**Which biaxial strain in the (11-20) plane brings the mean nearest-neighbour distance of InSb (wurtzite) to a set value?**

Which biaxial strain in the (11-20) plane gives InSb (wurtzite) a mean nearest-neighbour distance of 2.8857 Å, to within 0.0010 Å? Runs with PBE in VASP 6.6.1 settle the question. For this task, you pick your runs from 0, +1, +2 and +3 % and from nothing else.

You start at +1 % and obtain 2.8783 Å.

So far the result is too low. We know that stretching a crystal usually moves its atoms apart. This tells us which side to search, and the next run uses +2 %, which gives 2.8864 Å.

This lies within the tolerance, so the search stops.